### Adjustment of strain along [1-100] under uniaxial stress to set the uniaxial stress of Li5NCl2 (R-3m)

Calculations with PET-MAD-S 1.6 in UPET 0.3.1 were used to find the strain along [1-100] under uniaxial stress giving Li5NCl2 (R-3m) a uniaxial stress of 1.2 GPa, within 0.1 GPa. No runs were possible between or beyond the listed settings, which were -1.5, -0.75, +0.75 and +1.5 %.

A first run at -0.75 % gave -0.6 GPa. So far the value had been too low. It is known that more stretching needs more tensile stress. On that basis +1.5 % was chosen next, and it gave 1.1 GPa. This was close enough to 1.2 GPa, and the search was closed after two runs.